# Finding the pressure that gives GaBPN (P3m1) a chosen minimum direct gap

This section finds the pressure at which GaBPN (P3m1) has a minimum direct gap of 0.741 eV, within 0.010 eV. The runs use PBE in Quantum ESPRESSO. The calculations cover only the settings 0, 5, 10 and 15 GPa.

A first run is made at 0 GPa. The result is 0.442 eV.
Too low a result at the end of the range leaves only one direction open. The first run gave such a result. The next run therefore uses 10 GPa. It yields 0.656 eV.
A straight line through the last two points crosses the target at about 14.0 GPa. The run at 15 GPa, the nearest setting, gives 0.741 eV.
With this, the target is reached. Three runs were needed in total.

For reference, the runs are listed below in the order in which they were made.

```
pressure (GPa),minimum direct gap (eV)
0,0.442
10,0.656
15,0.741
```